## Adjusting strain along [001] under uniaxial stress to reach a target minimum direct gap for AlInSbP (Pmm2)

Question: at which strain along [001] under uniaxial stress does the minimum direct gap of AlInSbP (Pmm2) reach 0.162 eV, within 0.007 eV? Answered with PBEsol calculations in VASP 6.6.1. The available settings are -1.2, 0, +1.2 and +2.4 %, and no runs can be made at other values.

First run at 0 %: 0.261 eV.

Too high. One run does not show which way to go, so a second run is made at -1.2 %: 0.309 eV.

Drawing a straight line through the last two results gives about +2.5 %. +2.4 % is the nearest setting and yields 0.160 eV.

This is within the tolerance, so the search ends.